# Tuning the mean nearest-neighbour distance of SrMn7O12 (Im-3) by biaxial strain in the (001) plane

Runs with r2SCAN in VASP 6.6.1 determine at which biaxial strain in the (001) plane the mean nearest-neighbour distance of SrMn7O12 (Im-3) comes to 1.9763 Å, within 0.0010 Å. No settings other than -3, -2, -1 and 0 % are available for runs.

At −1 % the result is 1.9682 Å. So far the result is too low, and because stretching a crystal usually moves its atoms apart, the search moves to 0 %: 1.9763 Å. The result is within the tolerance, and the search stops.